The question for this part of the work was which of 10 films that contain indium reaches an electron affinity of 3.543 eV, within 0.060 eV. We answered it with PBEsol calculations in SIESTA 5.4.2, one candidate after another. We took the crystal structures as relaxed earlier with r2SCAN.

For each of the candidates, the band gap is available from previous calculations, as shown below.

```
candidate            crystal structure    film  band gap (eV)
InN(10-10)                    wurtzite  12.3 Å          0.302
Al2In2P3N(11-20)                  P3m1   9.6 Å          0.843
ScInO3(11-20)                     P3m1  11.8 Å          2.131
AlGa3InP5(11-20)                   R3m   5.9 Å          0.518
AlInSbP(11-20)                     R3m   4.3 Å          1.718
GaInAsN(11-20)                    P3m1   3.7 Å          1.915
Ga2In3Sb2As3(11-20)                R3m   4.3 Å          1.444
InAlN2(11-20)                      R3m   5.0 Å          0.480
AlGaIn4N6(010)                      Cm   5.1 Å          0.255
TaInO4(001)                       P2/c   5.2 Å          2.634
```

Earlier results for films that contain indium show that those with a larger band gap mostly have a smaller electron affinity, and this was used to guide the choice of candidates.

The search opened with ScInO3(11-20), which gave 2.982 eV. This is too low, so we turned next to a crystal with a smaller band gap, namely Ga2In3Sb2As3(11-20), whose band gap is 1.444 eV. It gave 3.569 eV. The search therefore stopped with this crystal as the one being looked for.